### Selecting from crystals of the CsCl type by lattice parameter a

Which of 13 crystals of the CsCl type has a lattice parameter a of 3.15 Å, within 0.02 Å? We calculate the lattice parameter a with revPBE in GPAW, one candidate at a time. For every candidate, the mean atomic mass is known in advance:

| candidate | mean atomic mass (u) |
|---|---|
| VFe | 53 |
| TiFe | 52 |
| AlCo | 43 |
| TaCu | 122 |
| AlFe | 41 |
| InSb | 118 |
| GaCo | 64 |
| NbCu | 78 |
| AlRu | 64 |
| InRh | 109 |
| FeCo | 57 |
| TiPd | 77 |
| AlNi | 43 |

Among crystals of the CsCl type, earlier results show that a higher mean atomic mass mostly goes with a larger lattice parameter a. This guides the choice.

We start with AlRu. Its lattice parameter a comes out as 3.02 Å. The result stays under the target. The next candidate, NbCu, has a higher mean atomic mass (78 u) and gives 3.14 Å. This is the crystal sought. The search takes two runs in all.